# Finding the biaxial strain in the (0001) plane that gives ZnO (wurtzite) the mean nearest-neighbour distance we want

We want the biaxial strain in the (0001) plane at which the mean nearest-neighbour distance of ZnO (wurtzite) reaches 1.977 Å, within 0.001 Å, and we find it with PBEsol calculations in Quantum ESPRESSO 7.5. The runs are limited to -1, -0.5, 0, +0.5 and +1 %, and nothing in between.

We start at -1 % and get 1.963 Å.

Right now we are too low. Here the physics helps: stretching a crystal usually moves its atoms apart. That points us to -0.5 %, which gives 1.966 Å.

A straight line through our last two results says about +1.33 %. We pick +1 %, the setting nearest to it, and get 1.977 Å.

We are within the tolerance now, so we can stop. In total it takes three runs.